I ask which of 13 crystals that contain cobalt has a density of states near the Fermi level of 1.22 states/eV per atom, within 0.05 states/eV per atom, and calculate the density of states near the Fermi level one candidate at a time with PBEsol in VASP 6.6.1. The structures used here had been relaxed beforehand with PBE, a different method. The following table lists the mean atomic mass of all candidates, which is known beforehand.

\begin{tabular}{lrr}
\hline
candidate & structure & mean atomic mass (u) \\
\hline
Sr2CoH6 & Fm-3m & 26.7 \\
V3Co2NiSi3 & P3m1 & 46.0 \\
CoPdPtRu & Pmmm & 115.4 \\
Co2Ni2Si3Ge & Pm & 49.0 \\
TiCrCo4 & F-43m & 55.9 \\
MnCoNi6 & P4/mmm & 58.3 \\
CoNiSiGe & Pmm2 & 54.6 \\
CoRu & C2/m & 80.0 \\
TiAl2CoAg2 & Amm2 & 62.8 \\
CoAuGe2 & Pmn2\_1 & 100.3 \\
Co3NiSi3Ge & R3 & 49.0 \\
Co2NiSi6 & I4/mmm & 38.3 \\
CoNiCu & Imm2 & 60.4 \\
\hline
\end{tabular}

I guide the selection by a trend seen in earlier results for crystals that contain cobalt: a higher mean atomic mass mostly comes with a higher density of states near the Fermi level. A first calculation for Co2NiSi6 yields 0.26 states/eV per atom. With the result below the target, I move to CoRu, whose mean atomic mass of 80.0 u is higher. The calculation gives 1.30 states/eV per atom. Too high. A crystal with a lower mean atomic mass comes next, namely CoNiCu at 60.4 u, which gives 1.24 states/eV per atom. This crystal matches the target of 1.22 states/eV per atom within the tolerance, so it is the one I was looking for. The search took three runs.